For V2Zn2O7 (C2/m), we search for the pressure that brings the lattice parameter c to 4.918 Å. A result within 0.008 Å counts as a match. The method is PBE, and the program is VASP. The runs are limited to 0, 3, 6 and 12 GPa.

We start at 6 GPa. The result is 4.975 Å. The value so far is too high. We know that pressure usually shortens the lattice parameters. So the next run used 12 GPa. It gave 4.920 Å. That is close enough to the target of 4.918 Å. The search stops here.